A Debye temperature of 315.8 K, within 10.0 K, is sought among 8 crystals that contain hafnium. Candidates are calculated one after another with PET-MAD-S 1.6 in UPET. The volume per atom of every candidate is known from earlier calculations. It is listed in the following table.

| candidate | structure | volume per atom (Å³) |
|---|---|---|
| Hf2TaC3 | I4/mmm | 11.948 |
| ScHfVW2Mo | Cm | 17.744 |
| Hf2Rh | I4/mcm | 19.228 |
| ZrHfTi2N4 | I-4m2 | 10.811 |
| ZrHf3SiCN2 | Pm | 13.780 |
| Hf2Mo2CN3 | R-3m | 11.179 |
| HfAuGe | I4/mmm | 18.036 |
| Hf2Te2HF3 | Fmmm | 23.440 |

Earlier results for crystals that contain hafnium suggest a rule. A larger volume per atom mostly comes with a lower Debye temperature. Candidates were chosen with this in mind.

First, Hf2Mo2CN3 is tried. It gives a Debye temperature of 523.7 K. The result is above the target. So the next candidate has a larger volume per atom: ScHfVW2Mo, at 17.744 Å³. It gives 317.9 K. The search ends with ScHfVW2Mo. Its value of 317.9 K meets the target.